Among 14 crystals of space group C2/m, we look for a band gap of 1.117 eV, within 0.100 eV. Calculations with r2SCAN+D3(BJ) in GPAW 26.7.0 test the candidates one after another.

We already have the mean atomic mass for all candidates:

| candidate | mean atomic mass (u) |
|---|---|
| SiBr3 | 67 |
| Sb6Te7Se2 | 119 |
| Zn3Bi2S2Cl8 | 64 |
| Hf2VTe2S4 | 88 |
| ZrSn3Se2S6 | 66 |
| Zr2PtSnS8 | 63 |
| Ga6Te7Se2 | 98 |
| Ga2S5 | 43 |
| TaTe2 | 145 |
| HfSn3S8 | 66 |
| Zr3HfS8 | 59 |
| InSb2S4Cl | 65 |
| BiBr | 144 |
| InSbSe3 | 95 |

We can use a trend here. Earlier results for crystals of space group C2/m show that the band gap is mostly smaller where the mean atomic mass is higher. This points to the next candidate.

We start with HfSn3S8. The result is 0.916 eV. Below target, so the search turns to a lower mean atomic mass. Zr2PtSnS8 has 63 u and gives 0.970 eV. This falls short. A lower mean atomic mass should help, so Zr3HfS8 is tried. Its mean atomic mass is 59 u, its result 1.186 eV. That is close enough to 1.117 eV. The search ends after three runs.